Calculations with PBE+D4 in CP2K 2026.2 were used to find the strain along [001] under uniaxial stress that brings the density of Al2GaInN4 (Cm) to 5.008 g/cm³ within 0.006 g/cm³. The computed settings are restricted to 0, +1.5, +3 and +4.5 %.

The search starts at 0 %, with a result of 5.116 g/cm³. It is known that stretching a crystal usually lowers its density. As the value so far is too high, the next run used +3 % and yielded 5.041 g/cm³. A straight line through the last two runs reaches the target at about +4.3 %. The nearest available setting is +4.5 %, which gives 5.004 g/cm³. This meets the target within the tolerance, so the search terminates.